**Finding the biaxial strain in the (0001) plane that gives SiO2 (P3_121) a chosen density**

We want the density of SiO2 (P3_121) at 2.72 g/cm³, within 0.01 g/cm³. Calculations with PBEsol in VASP tell us which biaxial strain in the (0001) plane achieves this. Here the calculation accepts only a few settings, namely -3, -2, -1 and 0 %.

The first run, at 0 %, gives 2.58 g/cm³. The value so far is too low. Since stretching a crystal usually lowers its density, we move to -1 %, which gives 2.63 g/cm³. We fit a straight line to the last two runs and read off about -2.8 %. The run at -3 %, nearest to that, gives 2.72 g/cm³. We are now within the tolerance, so no further run is needed. The search takes three runs in total.